In this example we have 11 crystals of space group I4mm and want to find one whose formation energy is 0.4715 eV/atom, within 0.1000 eV/atom. The formation energy is calculated for one candidate at a time, using PBE in VASP.

Before we start, it helps to look at what earlier calculations tell us. The following table gives the mean nearest-neighbour distance for each candidate.

```
candidate,mean nearest-neighbour distance (Å)
Ti2Cu3IrW2,2.61
La3YCl4O4,2.59
Cu2AgAuSn2,2.72
LaRhSi3,2.55
Ga4Bi3Sb,2.91
BaSrCa2Nb4O12,2.16
VWGe,2.67
AlWBi,2.80
PdPt3Si4,2.44
Co3NiRu,2.45
AlCuAg,2.62
```

Earlier results for crystals of space group I4mm show that those with a larger mean nearest-neighbour distance mostly have a higher formation energy as well, and we can use this to guide our choice. We begin with Co3NiRu, whose formation energy comes out as 0.1969 eV/atom. The result is too low. Following our rule, we turn to LaRhSi3, which has a larger mean nearest-neighbour distance of 2.55 Å, and obtain -0.8421 eV/atom. For LaRhSi3 the rule of thumb fails, since the value moved away from the target. We keep in mind that the mean nearest-neighbour distance is not all that counts and continue. Since the result is too low, the next candidate should have a larger mean nearest-neighbour distance. AlWBi, at 2.80 Å, gives 0.4786 eV/atom. That is close enough to 0.4715 eV/atom, which makes this crystal the one we wanted. We needed three runs to find it.